Which of the crystals that contain sulfur has the wanted minimum direct gap?

Using VASP 6.6.1 with mBJ, we calculate the minimum direct gap of 14 crystals that contain sulfur one at a time until one comes within 0.10 eV of 1.47 eV. We used crystal structures relaxed earlier with PBE. For guidance, the table below gives the known mean atomic mass of every candidate.

```
candidate	structure	mean atomic mass (u)
GaInAg2S4	I-4	66.1
Ag3SI	R32	96.5
Al2SeS	Pmn2_1	41.2
Pb2TeS	P4/mmm	143.5
NaAg2SbS4	I-42m	61.1
Sc2PbS4	Pnma	60.8
Ga2SeS	Pmn2_1	62.6
Au2S3	Fdd2	98.0
AgPS3	C2/m	47.0
Mg2Zn4Se5S	P3m1	61.4
NaPS3	C2/m	30.0
Zn5CdS6	P3m1	52.6
GaInS3	R3c	56.1
InCo3SnS2	R-3m	67.8
```

Among crystals that contain sulfur, earlier results indicate that the mean atomic mass and the minimum direct gap tend to move in opposite directions. This is used to guide the choice.

Starting with Au2S3, the calculation gives 0.72 eV. The value falls short, so we move to InCo3SnS2, with a lower mean atomic mass of 67.8 u, and obtain 0.56 eV. Contrary to expectation, InCo3SnS2 takes us further from the target. The mean atomic mass is evidently not the whole story, and the search continues. Since the result is below the target, the next candidate should have a lower mean atomic mass. We pick Al2SeS (41.2 u), which gives 2.82 eV. The last two results, joined by a straight line, suggest a mean atomic mass of about 57.1 u. The closest remaining match is GaInS3, with 56.1 u, giving 1.50 eV. This is the crystal we were looking for, so the search stops here.